### Locating the strain along [110] under uniaxial stress at which InSb (zinc blende) attains a prescribed density

For InSb (zinc blende), the aim is to find the strain along [110] under uniaxial stress at which the density comes to 5.750 g/cm³ within 0.004 g/cm³. Calculations with LDA, carried out in VASP 6.6.1, settle the matter. Runs are possible at no settings other than 0, +1.2, +2.4 and +3.6 %, so the question can be answered only to within the spacing of this set.

The search opens with a run at 0 %, which gives 5.828 g/cm³. It is known that stretching a crystal usually lowers its density. With the current value too high, this fixes the side on which the search must continue, and the run with +2.4 % returned 5.773 g/cm³. Drawing a straight line through the last two points, one expects the target near +3.4 %. The run at +3.6 %, the nearest setting to this, yields 5.747 g/cm³. This lies within the tolerance, and the search ends here.